Among 9 molybdenum-doped crystals that contain carbon, I wanted one with a substitution energy of 1.23 eV, to within 0.06 eV. The substitution energy was calculated with PBEsol in VASP 6.6.1 for one candidate at a time.

From earlier calculations I have the distance to the site's neighbours for every candidate:

| candidate | crystal structure | defect | mean distance to neighbours (Å) |
|---|---|---|---|
| HfNb3C4 | R-3m | Mo-doped, cell of 32 atoms | 2.22 |
| TiC | rock salt | Mo-doped, cell of 32 atoms | 2.15 |
| TaVC2 | I4_1/amd | Mo-doped, cell of 32 atoms | 2.16 |
| HfTi2CN2 | Imm2 | Mo-doped, cell of 30 atoms | 2.21 |
| HfTiCN | I-4m2 | Mo-doped, cell of 32 atoms | 2.24 |
| NbC | I4/mmm | Mo-doped, −0.8% biaxial strain in the (001) plane, cell of 32 atoms | 2.20 |
| ZrTa4C5 | R-3m | Mo-doped, cell of 40 atoms | 2.25 |
| Ta4CN | P-3m1 | Mo-doped, cell of 24 atoms | 2.14 |
| TiWCS | P-6m2 | Mo-doped, cell of 32 atoms | 2.13 |

The choice follows a trend seen earlier among molybdenum-doped crystals that contain carbon, where a larger distance to the site's neighbours mostly goes with a higher substitution energy.

First candidate: Mo-doped ZrTa4C5, with 2.26 eV. That is too high, so next is a crystal with a smaller distance to the site's neighbours: Mo-doped HfTi2CN2, with 2.21 Å. It gives 2.42 eV. For Mo-doped HfTi2CN2 the value went the wrong way despite its distance to the site's neighbours. The rule of thumb does not hold every time, and I carried on. Since the result is above the target, I picked Mo-doped TiC, with a smaller distance to the site's neighbours of 2.15 Å. Its result is 1.13 eV. Too low. I moved to Mo-doped TaVC2, whose distance to the site's neighbours is larger at 2.16 Å, and got 1.22 eV. This crystal fits the target within the tolerance, and I stopped the search after four runs.